For LaAlO3 (cubic perovskite), the aim is to locate the biaxial strain in the (001) plane at which the density equals 6.81 g/cm³ within 0.01 g/cm³. The runs below were done with PBEsol in VASP. Calculations for this entry are available only at -2.25, -1.5, -0.75 and 0 %.

The first run, at 0 %, gives 6.62 g/cm³. So far the result is too low. It is known that stretching a crystal usually lowers its density, so -1.5 % is the natural next step, and it gives 6.75 g/cm³.

A straight line through the last two runs reaches the target at about -2.19 %. The nearest available setting is -2.25 %, which gives 6.81 g/cm³. With this the result falls inside the tolerance, so no further runs are needed.